## The biaxial strain in its plane at which Sb2Te2Se (single layer) reaches a given mean nearest-neighbour distance

At what biaxial strain in its plane does the mean nearest-neighbour distance of Sb2Te2Se (single layer) come to 2.921 Å, within 0.003 Å? This is answered by calculations with PBEsol, carried out in Quantum ESPRESSO 7.5. The settings covered by the runs are -3, -1.5, 0, +1.5 and +3 %. No other settings can be checked with this data.

Starting at 0 %, the calculation gives 2.935 Å. The value so far is too high. Since stretching a crystal usually moves its atoms apart, the next run uses −3 %, which gives 2.909 Å. Drawing a straight line through the last two results puts the target near −1.6 %. The closest setting that can be used is −1.5 %, and it gives 2.922 Å. This is within the tolerance, and the search ends after three runs.